We are looking among 9 crystals that contain carbon for one with an elastic constant C44 of 76 GPa, give or take 4 GPa. Candidates are calculated one by one with SevenNet-l3i5 in SevenNet.

We already have the formation energy of every candidate from earlier calculations. The table sums it up.

| candidate | structure | formation energy (eV/atom) |
|---|---|---|
| ZnCr4SiC2 | P-6m2 | −0.200 |
| Ti3VCN3 | P4mm | −1.379 |
| TiTa3Al2C2 | P3m1 | −0.640 |
| Na4CaCS | P-6m2 | −0.025 |
| Zr3Hf2CN4 | R-3m | −1.616 |
| SiCO4 | I4_1md | −1.820 |
| HfTi2CN2 | I4mm | −1.520 |
| Zr2NbCN2 | I4mm | −1.232 |
| TaC | rock salt | −0.625 |

Earlier work on crystals that contain carbon gives a useful rule of thumb: higher formation energy, mostly lower elastic constant C44. That is what steers the next pick.

Our first run is on HfTi2CN2, which gives 136 GPa. That is too high, so we move to a crystal with a higher formation energy: TiTa3Al2C2, at −0.640 eV/atom. It gives 78 GPa. This is the crystal we were looking for, so the search stops after two runs.